Runs with rev-vdW-DF2 in VASP are used to find the biaxial strain in the (0001) plane at which TaMoTe4 (P-6m2) reaches an in-plane stress of 2.534 GPa. A deviation of up to 0.300 GPa is accepted. We can run at -2, -1, +1 and +2 %. No other settings are possible.

The first run, at -2 %, gives -3.003 GPa. The value so far is too low. We know that more stretching needs more tensile stress. This points to +1 % as the next setting. It gives 1.339 GPa. Drawing a straight line through the last two results gives about +1.8 %. The nearest setting we can use is +2 %. There the value is 2.624 GPa. This is close enough to the target of 2.534 GPa. The search is complete.